We sought, among 13 crystals of three elements, one with an elastic constant C12 of 37.3 GPa, within 3.0 GPa. The elastic constant C12 was calculated for one candidate at a time, using SevenNet-l3i5+D3(BJ) in SevenNet.

As a starting point, the following table gives the mean nearest-neighbour distance of each candidate from earlier calculations.

```
candidate         mean nearest-neighbour distance (Å)
GaInSe2 (P6_3mc)                               2.5610
Li3AgCl4 (R-3m)                                2.5598
Al5As3P2 (R3m)                                 2.3905
SnSeS (P3m1)                                   2.6413
In5AsP4 (R3m)                                  2.5581
Al5AsP4 (R3m)                                  2.3627
MgZnSe2 (R3m)                                  2.4787
ZnI2O6 (P3)                                    1.8733
YScF6 (P-3m1)                                  2.1695
Sc4AlN5 (I4/mmm)                               2.1229
ZnSiN2 (R3m)                                   1.7800
Mg3Zn2O5 (R-3m)                                2.1152
LiScO2 (R-3m)                                  1.8557
```

The choice of the next candidate was based on earlier results for crystals of three elements, in which a larger mean nearest-neighbour distance mostly accompanies a lower elastic constant C12.

With Mg3Zn2O5 as the first candidate, the elastic constant C12 is 99.8 GPa. Next, GaInSe2 was chosen for its larger mean nearest-neighbour distance of 2.5610 Å, since the previous value was too high. It yields 34.6 GPa. This value for GaInSe2, 34.6 GPa, meets the target, completing the search.